Selection from crystals that contain tantalum for a given density of states near the Fermi level

Looking among 10 crystals that contain tantalum for a density of states near the Fermi level of 0.319 states/eV per atom within 0.030 states/eV per atom. Density of states near the Fermi level is calculated for one candidate at a time, with AM05 in Elk 10.4.9. Structures were relaxed beforehand with r2SCAN.

Each candidate with its known mean atomic mass:

| candidate | mean atomic mass (u) |
|---|---|
| TaB2 (P6/mmm) | 68 |
| Ta3Co2Cu (P4/mmm) | 121 |
| TaRe2WP4 (Amm2) | 108 |
| TaSiSnC (Pmm2) | 85 |
| TaAg (P4/nmm) | 144 |
| TaRu (CsCl type) | 141 |
| Ta4CN3 (Pm-3m) | 97 |
| TiTaCu6 (Pmm2) | 76 |
| TaCrAlC (P-3m1) | 68 |
| TaC (rock salt) | 96 |

Earlier results for crystals that contain tantalum show that those with a higher mean atomic mass mostly have a higher density of states near the Fermi level. This guides the choice.

Start with TaAg. Its density of states near the Fermi level is 0.837 states/eV per atom.

This is too high, so a crystal with a lower mean atomic mass is taken next: TaRe2WP4, whose mean atomic mass is 108 u. It gives 0.489 states/eV per atom.

By a straight line through the last two points, the target lies near 90 u in mean atomic mass. TaSiSnC (85 u) is nearest and gives 0.579 states/eV per atom.

The result for TaSiSnC goes the wrong way. Mean atomic mass does not decide everything. Search goes on. To bring the result down, TaB2 was tried, having a lower mean atomic mass of 68 u. It gives 0.332 states/eV per atom.

It is within tolerance, so this is the crystal sought.